# The strain along [100] under uniaxial stress at which W2Mo2Te7S (Pm) attains a prescribed band gap

The band gap of W2Mo2Te7S (Pm) is to be brought to 0.69 eV, within 0.01 eV, by choosing the strain along [100] under uniaxial stress. Calculations use rev-vdW-DF2 in VASP. Only the settings -2, -1, 0, +1 and +2 % are available for calculation.

A first calculation at 0 % gives 0.65 eV. The value lies too low. To find which way to go, the next run is at +2 %, and it gives 0.55 eV.

A straight line through the last two runs reaches the target at about -0.8 %. The nearest available setting is -1 %, which gives 0.69 eV. This is within the tolerance. The search is complete.